For Cd2SeS (P3m1), the minimum direct gap should reach 1.039 eV, give or take 0.005 eV. The setting varied is the strain along [0001] under uniaxial stress, and each run uses MS2 in GPAW 26.7.0. The crystal structures were relaxed with PBE before these calculations. Runs are available only at the following settings: -1.5, -0.75, 0, +0.75 and +1.5 %.

The first run, at 0 %, gives 1.005 eV. That is too low. One run does not show which way to go, so a second run follows at -0.75 %. It gives 1.030 eV. That moved in the right direction, though not far enough. The next run, at -1.5 %, gives 1.053 eV. The search ends without a match. Settings -1.5 % and -0.75 % are neighbours, and the target of 1.039 eV falls between their results, yet both miss the tolerance. The nearer one is -0.75 %, which gives 1.030 eV. Drawing a straight line between the two results puts 1.039 eV at roughly -1.04 %.